At what strain along [010] under uniaxial stress does Zr3GeO8 (Pmmm) reach a density of 5.313 g/cm³, within 0.006 g/cm³? I addressed this with a series of PBE calculations in VASP. Calculations can be carried out only at the following settings: 0, +1, +2 and +3 %.

I began at +2 % and obtained 5.236 g/cm³. The value obtained so far was too low. Since stretching a crystal usually lowers its density, I chose 0 % as the next setting, which gave 5.310 g/cm³. This lies within the tolerance around the target of 5.313 g/cm³, so I ended the search after two runs.